# Finding the biaxial strain in the (010) plane that gives In5Ag4Au3 (Cm) a chosen mean nearest-neighbour distance

Calculations with optB88-vdW in SIESTA 5.4.2 are used to answer one question: at which biaxial strain in the (010) plane does In5Ag4Au3 (Cm) reach a mean nearest-neighbour distance of 2.8321 Å, within 0.0010 Å? The available settings are limited to -2.25, -1.5, -0.75 and 0 %. Other settings cannot be computed.

The first run, at 0 %, gives 2.8467 Å. Here the result is too high. Since stretching a crystal usually moves its atoms apart, we can tell where to look rather than guess. The next run uses −1.5 %, and it yields 2.8346 Å. Still short of the target, we push on in the same direction. At −2.25 % the value is 2.8281 Å. We have now tried −2.25 % and −1.5 %, which sit next to each other among the settings. Their results lie on either side of 2.8321 Å, but neither is close enough. The best we can report is −1.5 %, with 2.8346 Å. A straight line between the two points meets the target at roughly −1.79 %.